## Which of the crystals of space group I4/mmm that contain tin has the wanted Sommerfeld coefficient

The aim is to find, among 8 crystals of space group I4/mmm that contain tin, a crystal whose Sommerfeld coefficient is 2.5 mJ/(K²·mol of atoms), to within 0.1 mJ/(K²·mol of atoms). Candidates are calculated one after the other using PBEsol+DMFT in w2dynamics 1.1.5 on the bands of Quantum ESPRESSO 7.5. All calculations start from structures that had already been relaxed with r2SCAN. DMFT describes the paramagnet at 600 K. The table below lists the maximum instantaneous d-shell moment of each candidate, taken from earlier calculations.

```
candidate   max. instantaneous moment of a d shell (μB)
NiAuSn                                            0.968
GaNi4Sn2Sb                                        0.956
Ni4Sn2BiSb                                        0.959
InNiSn                                            0.940
Ni4AgSn2Sb                                        0.942
InNi4Sn2Sb                                        0.949
Pd3Sn                                             0.676
CoAuSn                                            1.475
```

The choice here is guided by earlier results for crystals of space group I4/mmm that contain tin, where a larger maximum instantaneous d-shell moment has mostly come with a larger Sommerfeld coefficient.

The search starts with InNi4Sn2Sb, which gives 1.9 mJ/(K²·mol of atoms).

That is below the target. Next comes CoAuSn, with a larger maximum instantaneous d-shell moment of 1.475 μB, and it gives 3.1 mJ/(K²·mol of atoms).

That is above the target. Next comes NiAuSn, with a smaller maximum instantaneous d-shell moment of 0.968 μB, and it gives 2.1 mJ/(K²·mol of atoms).

Here the search comes to an end. Going by the rule that guided it and the results in hand, the crystal being sought would have a maximum instantaneous d-shell moment between 0.968 μB and 1.475 μB. None of the candidates still untried falls there. For reference, the closest result was 2.1 mJ/(K²·mol of atoms), obtained for NiAuSn.